The formation energy of crystals that contain carbon and the search for a match

The search covers 17 crystals that contain carbon. The goal is a formation energy of 0.370 eV/atom, within 0.080 eV/atom. One by one, candidates get a PBEsol calculation in VASP. Earlier calculations give the volume per atom of each candidate. The table lists them.

```
candidate    structure  volume per atom (Å³)
HfSiC2              Pm                11.517
Si3CN4              Pm                10.631
Nb2WCN2           P3m1                10.570
HfTi2CN2          I4mm                10.312
Ca3Hf3Si2C2      P-4m2                18.907
GeSn4C              Cm                25.365
Sn9C                Cm                30.095
ScZnGaC2         P-4m2                13.639
GaFe3C           Pm-3m                10.289
Nb2MoCN2        I4/mmm                10.448
ZrHfC2           P-6m2                12.444
Ti2VC2N           I4mm                 9.311
SiCO4               Cc                10.455
SiSnC2O8          Imm2                11.505
HfTa4W2C7          R3m                10.899
Zr2CN            P-6m2                12.299
SiSnC2           P-4m2                12.882
```

For crystals that contain carbon, earlier results point one way. When the volume per atom is larger, the formation energy is mostly higher too. That helps decide which candidate to try. GaFe3C comes first. It gives -0.145 eV/atom. Too low. ScZnGaC2 has a larger volume per atom, namely 13.639 Å³, so it comes next. It gives 0.553 eV/atom. A linear estimate points to a volume per atom near 12.761 Å³. The nearest remaining candidate is SiSnC2, with 12.882 Å³. Its result is 0.338 eV/atom. That matches the target of 0.370 eV/atom. The search ends here, after three runs.